The aim is to find the share of Ag replaced by Au at which MgAg (CsCl type) has a mean nearest-neighbour distance of 2.833 Å, to within 0.001 Å. Calculations use PET-OMAD-S in UPET. Runs are possible only at 0, 25, 50, 75 and 100 %.

We start at 100 %. The result is 2.818 Å. The search started at an end of the range. That result is too low. The remaining settings all lie on one side. We run 75 % next and obtain 2.822 Å. From a straight line through the last two points, the target lies at about 6 %. The run at 0 % gives 2.841 Å. A straight line through the last two runs reaches the target at about 32 %. The nearest available setting is 25 %. It gives 2.834 Å. This value is within the tolerance of the target. The search took four runs in total.

The full list of runs is given below, in run order.

```
share replaced (%),mean nearest-neighbour distance (Å)
100,2.818
75,2.822
0,2.841
25,2.834
```